Determination of the biaxial strain in the (001) plane at which SnO2 (rutile) attains a target density

For SnO2 (rutile), the biaxial strain in the (001) plane giving a density of 6.97 g/cm³, with a tolerance of 0.02 g/cm³, was searched for. The calculations were carried out at the rigid-ion Morse level using LAMMPS. Only the settings -4.5, -3, -1.5 and 0 % can be used for the runs.

At -1.5 %, a value of 7.11 g/cm³ was obtained in the first run.

A value that is too high has been obtained up to this point. Since stretching a crystal usually lowers its density, the setting 0 % is selected next, and the result is 6.97 g/cm³. This lies within the tolerance, and the search is ended.